The question addressed is which of 12 crystals of space group I4/mcm has a maximum zone-centre phonon frequency without LO shift of 428 cm⁻¹, within 20 cm⁻¹. The maximum zone-centre phonon frequency without LO shift is calculated one candidate at a time with PBEsol in VASP 6.6.1. Values of mean nearest-neighbour distance from earlier calculations are given below for each candidate.

| candidate | mean nearest-neighbour distance (Å) |
|---|---|
| NaInSe2 | 2.78 |
| Al5Ni | 2.52 |
| Al5Co | 2.49 |
| LaAlO3 | 2.02 |
| LuScO3 | 2.13 |
| Mn2B | 2.11 |
| InP | 2.72 |
| Mg2Ni | 2.63 |
| NaScTe2 | 2.97 |
| Hf2Ge | 2.74 |
| InAu2 | 2.78 |
| Cs3CdCl5 | 2.90 |

In choosing candidates, use is made of earlier results for crystals of space group I4/mcm, in which a lower maximum zone-centre phonon frequency without LO shift was mostly found where the mean nearest-neighbour distance was larger.

A first calculation was made for InP, giving 287 cm⁻¹.

Since the result was too low, Al5Ni was chosen next for its smaller mean nearest-neighbour distance of 2.52 Å. A value of 414 cm⁻¹ was obtained.

This crystal is therefore taken to be the one sought, and the search is concluded after two runs.